In this example we wanted to know at which share of S replaced by Te the mean nearest-neighbour distance of Cu2HgGeS4 (I-42m) reached 2.299 Å, within 0.010 Å. We answered this with PBEsol calculations in GPAW. We could only run calculations at 0, 25, 50, 75 and 100 %, so we limited the search to these settings.

We began with a run at 50 %, which gave 2.407 Å.

That was too high. To learn which way the value changed, we ran a second calculation at 100 %, which gave 2.587 Å.

From the last two points, a straight line gave about 20 % for the target. The nearest available setting was 25 %. It gave 2.348 Å.

Using a linear estimate from the last two runs, we expected the target at about 10 %. The run at 0 %, the nearest available setting, gave 2.306 Å.

That was close enough, and the search ended here.